Search over biaxial strain in the (001) plane for a wanted minimum direct gap in Sr2HfSnO6 (P4/m)

For Sr2HfSnO6 (P4/m), find the biaxial strain in the (001) plane that gives a minimum direct gap of 5.40 eV, within 0.03 eV. Method HSE06@PBE, program GPAW. Geometries come from an earlier relaxation with PBEsol. Only -1, 0, +1 and +2 % are available as settings.

At 0 % the result is 5.79 eV. Above target, direction unknown. Second run at +1 %: 5.60 eV. A straight line through the last two results points to about +2.1 %. +2 % is the nearest setting and gives 5.41 eV. That meets the target of 5.40 eV within tolerance after three runs. Search complete.